This entry records a search for the share of Al replaced by Ge at which Al7Co (P2/m) has a lattice parameter c of 9.28 Å, to within 0.01 Å. All runs use SevenNet-l3i5 in SevenNet. Calculations could be carried out only at the following settings: 0, 3.57, 7.14 and 14.29 %.

At 14.29 %, the result was 9.56 Å.

Because the first run was made at the extreme setting and its result was too high, the search can proceed in one direction only. The run at 3.57 % followed and gave 9.35 Å.

Since the last step did not go far enough, 0 % was tried next. The result was 9.29 Å.

This result falls within the accepted tolerance around the target of 9.28 Å. No further setting was tested.